Setting the strain along [110] under uniaxial stress to get the target volume per atom for CsPbCl3 (cubic perovskite)

I wanted to find the strain along [110] under uniaxial stress at which CsPbCl3 (cubic perovskite) has a volume per atom of 35.521 Å³ (tolerance 0.010 Å³), so I ran UPET with PET-OMAD-S at several settings. Runs are possible only at 0, +1, +2 and +3 %.

My first run, at 0 %, gave 35.446 Å³.
The value so far was too low. Since stretching a crystal usually gives it more volume, I knew which side to go to, and the next run at +2 % gave 35.587 Å³.
Following a straight line through the last two results, I expected the target near +1.1 %. So I tried +1 %, the nearest setting, and got 35.520 Å³.
This meets the target of 35.521 Å³ within the tolerance, and I ended the search after three runs.

Listed in the order I made them, these are all the runs mentioned above.

```json
[
  {"strain (%)": 0, "volume per atom (Å³)": 35.446},
  {"strain (%)": 2, "volume per atom (Å³)": 35.587},
  {"strain (%)": 1, "volume per atom (Å³)": 35.520}
]
```